At which strain along [100] under uniaxial stress does AlB5P6 (Cm) have a minimum direct gap of 2.120 eV, to within 0.008 eV? Calculations with HSE06@PBE in GPAW 26.7.0 are used to answer this. Before these calculations, all structures were relaxed with PBE. For now, the runs are limited to the settings -1.6, -0.8, 0, +0.8 and +1.6 %.

A first run at 0 % comes out at 2.211 eV.

The result lies above the target. To find out which way to move, a second run is made at -1.6 %, giving 2.122 eV.

This lies within the tolerance, so the search ends here.